**Search for the share of Hf replaced by V that gives HfN (rock salt) a target lattice parameter a**

The question is at which share of Hf replaced by V the lattice parameter a of HfN (rock salt) reaches 4.46 Å, within 0.02 Å. Calculations with r2SCAN in the unnamed code answer it. Only the settings 0, 25, 50, 75 and 100 % are available for runs.

Run 1: 75 %. Result: 4.24 Å. The value is too low. A single run cannot show the direction. So a second run is made at 100 %, giving 4.10 Å. The last two results define a straight line. It meets the target near 36 %. The next run is at 25 %, the nearest available setting, and gives 4.47 Å. This lies within the tolerance. The search ends after three runs.